At which biaxial strain in the (001) plane does the in-plane stress of ScAlN2 (P4/mmm) reach 5.859 GPa, within 1.000 GPa? We answer this with HSE06 calculations in VASP. Runs can be performed at -2.4, -1.2, +1.2 and +2.4 %, but not at any intermediate setting.

At −2.4 %, the first result is −13.154 GPa. Given that more stretching needs more tensile stress, we step from a result that is too low to +1.2 %. There we find 5.184 GPa. The run at +1.2 % gives 5.184 GPa and meets the target, so the search ends after two runs.